## Finding the shear strain ε_xz that gives TiO2 (rutile) a wanted energy above the undeformed crystal

Using LDA in the unnamed code, the energy above the undeformed crystal of TiO2 (rutile) is calculated at several values of the shear strain ε_xz until it comes to 3.0 meV/atom, within 0.3 meV/atom. Possible runs are restricted to the settings +0.33, +1.33, +1.67 and +2 %.

Run 1 is at +0.33 %. It gives 0.2 meV/atom.

The value so far is too low. Since the energy rises as the crystal is deformed further, the next setting should lie on the side that corrects this, so the next run uses +1.33 %. It gives 2.8 meV/atom.

With this, the target 3.0 meV/atom is met within the tolerance. The search is complete.